# Matching a required shear modulus within crystals of three elements

To find a shear modulus of 73 GPa within 1 GPa among 9 crystals of three elements, the candidates are calculated one by one with revPBE in GPAW 26.7.0.

For each candidate, the formation energy is known from earlier calculations and is given below.

| candidate | formation energy (eV/atom) |
|---|---|
| Al2SbAs (P3m1) | -0.30 |
| GaBP2 (P3m1) | -0.11 |
| Al3As2P (Imm2) | -0.54 |
| Mg4GeSn (P4/mmm) | -0.20 |
| TlPbI3 (cubic perovskite) | -0.62 |
| RbPbI3 (cubic perovskite) | -1.02 |
| LiInTe2 (P-4m2) | -0.66 |
| CsPbI3 (cubic perovskite) | -1.08 |
| InAlSb2 (P-4m2) | -0.16 |

For crystals of three elements, earlier results indicate that the formation energy and the shear modulus mostly rise together: a higher formation energy tends to accompany a higher shear modulus. The choice of candidates follows this. The first candidate is CsPbI3, with a shear modulus of 6 GPa. The result lies below the target. The search therefore moves to GaBP2, whose formation energy is higher at -0.11 eV/atom, and obtains 73 GPa. This is the crystal that was looked for, and the search ends.